The goal is a density of 2.423 g/cm³ for K2BrCl (P4/mmm), within 0.006 g/cm³. We vary the biaxial strain in the (001) plane and calculate with PBEsol in Quantum ESPRESSO 7.5. Calculations are available only at -1, 0, +1 and +2 %.

We start at 0 %. This gives 2.466 g/cm³. The current result is too high. It is known that stretching a crystal usually lowers its density. The search therefore moves to +2 %, which gives 2.382 g/cm³. A straight line through the last two points meets the target near +1.0 %. We take +1 %, the nearest setting, which gives 2.424 g/cm³. The tolerance is met, and the search ends here.